We look for the strain along [11-20] under uniaxial stress that brings the transverse strain of CdO (wurtzite) to 0.40 %, with a tolerance of 0.10 %. The calculations use PBEsol as implemented in Quantum ESPRESSO 7.5. We can run calculations at -2, -1, +1 and +2 %, and at no other settings.

The first run, at +2 %, gives -0.99 %. So far the value is too low. Since a crystal that is stretched in one direction usually shrinks across it, the next run moves to the side that this points to, with +1 %, and gives -0.48 %. A linear estimate through the two most recent results points to about -0.7 %. At -1 %, the nearest setting available, we get 0.47 %. This is close enough to the target of 0.40 %, within the tolerance, and the search ends after three runs.